# Selecting among crystals that contain indium by minimum optical phonon frequency

The aim is to identify one of 13 crystals that contain indium with a minimum optical phonon frequency of 62 cm⁻¹, accurate to 4 cm⁻¹, and PBEsol calculations in the unnamed plane-wave code are carried out candidate by candidate.

The table below lists the bulk modulus of each candidate, taken from earlier calculations.

| candidate | bulk modulus (GPa) |
|---|---|
| ScInO3 (R32) | 177 |
| AlGa2InS6 (R3) | 92 |
| YScIn2N4 (R-3m) | 183 |
| GaIn2Bi3 (Imm2) | 38 |
| CaIn2O4 (spinel) | 131 |
| InCuAg2 (Pmm2) | 112 |
| GaIn3Sb3As (Pmm2) | 47 |
| Ga2In2Sb3As (Cm) | 50 |
| GaIn2Bi3 (I-4m2) | 38 |
| Ti2InW (P4/mmm) | 146 |
| Li2In2SeS3 (C2) | 38 |
| In2O3 (R-3c) | 166 |
| AlInAu2O4 (R-3m) | 158 |

For crystals that contain indium, earlier results show that the bulk modulus and the minimum optical phonon frequency mostly rise together, with a higher bulk modulus usually coinciding with a higher minimum optical phonon frequency, and the search made use of this.

The search starts with GaIn3Sb3As, for which the calculation gives 35 cm⁻¹. Since the target is undershot, the next candidate is AlGa2InS6, whose bulk modulus is higher at 92 GPa, and it returns 75 cm⁻¹. The value lies above the target, which points to a candidate whose bulk modulus is lower. For Ga2In2Sb3As, with 50 GPa, the result is 36 cm⁻¹. Taken together, the results obtained so far and the rule that guided the search place the desired crystal at a bulk modulus between 50 GPa and 92 GPa, yet none of the untried candidates falls within that window. The closest value came from AlGa2InS6, at 75 cm⁻¹.